**Finding the biaxial strain in the (001) plane at which BiSCl (Pnma) reaches the wanted strain normal to the plane**

At which biaxial strain in the (001) plane does the strain normal to the plane of BiSCl (Pnma) come to −0.829 %, within 0.200 %? We answer this with SevenNet-0+D3(BJ) calculations in SevenNet. Calculations can be run at -1, -0.5, +0.5 and +1 % and at no other settings.

The first run, at +1 %, gives −1.618 %. So far the result is too low, and a crystal that is stretched in a plane usually gets thinner across it. The search therefore moves to −0.5 %, giving 0.827 %. A linear estimate from the last two runs puts the target near +0.52 %. We run at +0.5 %, the closest available setting, and get −0.845 %. This is within tolerance of the target, so the search ends.

The table lists every run above in the order it was made.

```
strain (%)  normal strain (%)
1                      −1.618
−0.5                    0.827
0.5                    −0.845
```